**Matching a wanted Debye temperature within crystals that contain lead**

Search over 9 crystals that contain lead for a Debye temperature of 322.8 K, within 9.0 K. One MACE-MPA-0 calculation per candidate, run in MACE. Known mean nearest-neighbour distances of the candidates, from earlier calculations:

```
candidate      structure  mean nearest-neighbour distance (Å)
ZnCoCu4Pb2Se8       Amm2                                2.444
InPbSe2           P4/mmm                                3.039
ZnCuPb2O6             R3                                2.077
TaPb2BiO6           Pmna                                2.178
Ti6GaPb             Pm-3                                2.616
PbAs2O6            P-31m                                1.954
HfTiPb2O6          Fm-3m                                2.170
RuSnPb2O6           C2/m                                2.138
NbAlPb2O6         P4/mmm                                2.118
```

Among crystals that contain lead, a larger mean nearest-neighbour distance has mostly gone with a lower Debye temperature in earlier results. The search uses this to pick candidates. Run 1, PbAs2O6: 405.1 K. The result is too high. Moving to a larger mean nearest-neighbour distance, HfTiPb2O6 at 2.170 Å gives 304.5 K. Linear estimate: target near mean nearest-neighbour distance 2.131 Å. RuSnPb2O6, at 2.138 Å, is closest among those left and gives 328.7 K. This crystal meets the target within the tolerance. The search stops here.